**Matching a wanted ionisation energy within films with (010) faces**

Which of 13 films with (010) faces has an ionisation energy of 4.59 eV, within 0.08 eV? We answer this one candidate at a time. Each calculation uses PBEsol in VASP 6.6.1. The mean nearest-neighbour distances below are taken from earlier calculations, one per candidate.

| candidate | crystal structure | film | mean nearest-neighbour distance (Å) |
|---|---|---|---|
| Li5BrCl4(010) | Immm | 7.7 Å | 2.503 |
| Na2CdSnSe4(010) | C2/m | 4.0 Å | 2.648 |
| Ag2Se(010) | Cmcm | 3.9 Å | 2.486 |
| V2O5(010) | Pmmn | 17.3 Å | 1.696 |
| Au2O3(010) | Fdd2 | 9.6 Å | 1.969 |
| Al2PN(010) | Cm | 5.2 Å | 1.960 |
| NaInI2(010) | – | 12 Å, Na at the surface | 3.173 |
| TaInO4(010) | P2/c | 5.8 Å | 1.939 |
| Mg2ZnO3(010) | Immm | 8.5 Å | 2.098 |
| Cd3Se2S(010) | Cmc2_1 | 3.7 Å | 2.495 |
| NbAlO4(010) | P2_12_12 | 9.9 Å | 1.861 |
| AlGa3As2P2(010) | Cm | 9.8 Å | 2.366 |
| Ga3Sb2As(010) | Imm2 | 12.7 Å | 2.516 |

For films with (010) faces, mean nearest-neighbour distances and ionisation energies mostly move in opposite directions in earlier results. So a larger mean nearest-neighbour distance points to a lower ionisation energy. The choice follows this rule.

We start with Ag2Se(010). The result is 5.17 eV. The result lies above the target. So we move to a larger mean nearest-neighbour distance. Ga3Sb2As(010), with 2.516 Å, gives 4.56 eV. This crystal meets the target of 4.59 eV. The search stops here.